## Search over pressure for a chosen lattice parameter c of Ge5Te3Se2 (R-3m)

At which pressure does the lattice parameter c of Ge5Te3Se2 (R-3m) come to 50.685 Å, within 0.040 Å? The search answers this with PET-OMat-S calculations in UPET 0.3.1. Calculations are available only at 0, 0.5, 1, 1.5 and 2 GPa.

A first calculation at 0 GPa yields 50.803 Å. A result that is too high calls for a change of setting. The change is chosen because pressure usually shortens the lattice parameters. 1 GPa is taken next. It yields 50.453 Å.

The last two runs define a straight line. It meets the target at about 0.34 GPa. The next run is at 0.5 GPa, the nearest available setting, and gives 50.613 Å. Settings 0 GPa and 0.5 GPa are neighbours. One result lies above 50.685 Å, the other below it. Both are outside the tolerance. The closer result belongs to 0.5 GPa and is 50.613 Å. A linear estimate places the target at about 0.31 GPa.